**The band gap across crystals that contain hafnium and the search for a target value**

The task is to find, among 9 crystals that contain hafnium, a crystal whose band gap is 3.0 eV, within 0.2 eV. Each candidate is calculated in turn with PBE as implemented in Quantum ESPRESSO. All structures used here were relaxed beforehand with LDA. For all candidates, the mean atomic mass is known in advance, as given in the following table.

\begin{tabular}{lr}
\hline
candidate & mean atomic mass (u) \\
\hline
Zr2HfO6 (Immm) & 50.77 \\
Hf2Si (I4/mcm) & 128.35 \\
Hf3SnO8 (P3m1) & 65.18 \\
HfW2MoN2 (P4mm) & 111.69 \\
HfO2 (P4\_2/nmc) & 70.16 \\
HfTiO4 (P2/c) & 48.39 \\
Ca2HfSnO6 (P2\_1/c) & 47.34 \\
ZrHfSiGeO8 (I-4m2) & 41.54 \\
HfGeO4 (Cmmm) & 52.52 \\
\hline
\end{tabular}

For crystals that contain hafnium, earlier results indicate that the band gap is mostly smaller when the mean atomic mass is higher. The search makes use of this.

1. We start with HfGeO4, which gives 1.9 eV.
2. The result lies below the target. Moving to a lower mean atomic mass, we calculate ZrHfSiGeO8 (mean atomic mass 41.54 u) and find 5.1 eV.
3. A straight line through the last two results puts the target at a mean atomic mass of about 48.75 u. Of the crystals left, HfTiO4 comes nearest, with 48.39 u, and gives 3.0 eV.

This value agrees with the target of 3.0 eV within the tolerance, so this crystal is the one looked for.